**Selection among crystals of space group P4/nmm by Young's modulus**

The task is to find, among 9 crystals of space group P4/nmm, one with a Young's modulus of 224.98 GPa ± 5.00 GPa. The candidates are calculated one after another with PBE in VASP.

For each candidate, the table lists the mean nearest-neighbour distance obtained in earlier calculations.

```
candidate	mean nearest-neighbour distance (Å)
BaZnNF	2.390
BaZnSbF	2.729
BaZnPF	2.578
LaZnSbO	2.580
NaAgTe	3.032
NaMgSb	3.010
LuHS	2.439
BaZnAsF	2.632
WO3	1.841
```

For crystals of space group P4/nmm, earlier results suggest that a larger mean nearest-neighbour distance usually comes with a lower Young's modulus, so the choice follows that trend. We start with BaZnSbF, which gives 35.39 GPa. The result is below the target. The next candidate should have a smaller mean nearest-neighbour distance, and BaZnNF (mean nearest-neighbour distance 2.390 Å) gives 63.42 GPa. Since the value falls short of the target, we turn to a crystal with a smaller mean nearest-neighbour distance, WO3 (1.841 Å). Its result is 228.16 GPa. With a result this close to 224.98 GPa, this crystal is the one looked for, and the search is complete.